Choosing the strain along [001] under uniaxial stress for a set minimum optical phonon frequency in IrRuSi2 (P4/mmm)

At which strain along [001] under uniaxial stress does the minimum optical phonon frequency of IrRuSi2 (P4/mmm) reach 92.3 cm⁻¹, within 0.2 cm⁻¹? Calculations with PBE in VASP answer this. Runs are possible only at -1.5, 0, +1.5 and +3 %.

A first calculation at +1.5 % yields 89.4 cm⁻¹.

This is too low. One run does not show which way to go, so a second run follows at +3 %. It gives 81.6 cm⁻¹.

That moved away from the target. So the search turns to the other side, at 0 %, which gives 92.3 cm⁻¹.

This is within the tolerance. The search ends.